The band gap of SnC (zinc blende) is to be brought to 2.1 eV (tolerance 0.1 eV) by varying the thickness of a hydrogen-capped film with (110) faces. Each run uses PBE in Quantum ESPRESSO. Available settings for the runs: 5.4, 7.2, 9 and 10.8 Å. No other values can be run.

First run at 5.4 Å: 2.4 eV.

The starting setting was the end of the available range, and its value was too high. The search can move in one direction only. Next: 7.2 Å, giving 2.1 eV.

That meets the target 2.1 eV within tolerance. Search stopped after two runs.